This entry records a search for the biaxial strain in the (001) plane at which Ta2WMo2 (C2/m) attains a density of 14.61 g/cm³ to within 0.01 g/cm³, using PET-MAD-S 1.6 in UPET. For this question the available runs cover 0, +0.5, +1 and +1.5 % only.

The first run, at +0.5 %, gives 14.69 g/cm³.

Given that stretching a crystal usually lowers its density, a result that is too high calls for a move toward +1 %. The run there gives 14.61 g/cm³.

This meets the target of 14.61 g/cm³ within the tolerance, and the search is complete.